### A search over pressure for a target density of Ba3Ti2TaO9 (P4/mmm)

The question here is which pressure gives Ba3Ti2TaO9 (P4/mmm) a density of 7.45 g/cm³, within 0.02 g/cm³. We calculate the density with PBEsol, using VASP. We can only run the calculations at 0, 3, 6 and 9 GPa.

We begin with a run at 0 GPa, which gives 7.12 g/cm³. So far the result is too low. We know that pressure raises the density. This points to 6 GPa, which yields 7.35 g/cm³. A linear estimate from the last two points puts the target at about 8.6 GPa. The closest setting available is 9 GPa, and it yields 7.46 g/cm³. This meets the target of 7.45 g/cm³ within the tolerance, and the search finishes after three runs.